The question addressed by these AM05 calculations in SIESTA is at which pressure the lattice parameter a of Ni3Ge (Cu3Au type) equals 3.509 Å, within a tolerance of 0.002 Å. Runs can be performed at 0, 2, 4, 6 and 8 GPa, and at no settings in between.

The first run, at 0 GPa, gives 3.527 Å. At this point the result is too high. It is known that pressure usually shortens the lattice parameters. This points the search toward 2 GPa, where the value is 3.518 Å. A straight line through the last two runs reaches the target at about 4.0 GPa. The nearest available setting is 4 GPa, which gives 3.509 Å. This meets the target of 3.509 Å within the tolerance, so the search stops after three runs.

Each run mentioned above appears in the table that follows, in the order in which it was performed.

| pressure (GPa) | a (Å) |
|---|---|
| 0 | 3.527 |
| 2 | 3.518 |
| 4 | 3.509 |